Among 12 films that contain barium, we seek one whose ionisation energy is 2.618 eV within 0.200 eV, calculating candidates one by one with HSE06 in the unnamed plane-wave code.

Earlier calculations provide the band gap of all candidates, as summarized below.

```
candidate,crystal structure,film,band gap (eV)
Ba2CuP2O8(001),C2/m,19.8 Å,3.593
Ba2ZnAsN(010),P2_1/m,6.2 Å,0.758
BaTiS4(001),C2/c,5.6 Å,2.605
Ba3MoO6(010),C2/m,6.0 Å,3.568
Ba4P2O(110),Cmce,9.7 Å,1.411
Ba2MgAs2(100),Cmc2_1,9.1 Å,1.028
BaNiF6(11-20),R-3m,11.0 Å,3.866
Ba2Cu2O3(100),C2/m,19.4 Å,3.216
BaMg2As2(11-20),P-3m1,13.4 Å,1.932
Ba3Lu2O6(101),I4/mmm,8.4 Å,3.825
BaY2NiO5(100),Immm,3.7 Å,3.511
Ba3ZnN2O(110),P4/mmm,11.5 Å,1.340
```

For films that contain barium, earlier results link a larger band gap with a higher ionisation energy in most cases, which indicates where to look next.

The first candidate is Ba2CuP2O8(001), with an ionisation energy of 6.670 eV. The value is too high, which points to a smaller band gap. The next candidate, Ba3ZnN2O(110) at 1.340 eV, gives 2.744 eV. This crystal is the one sought, which ends the search after two runs.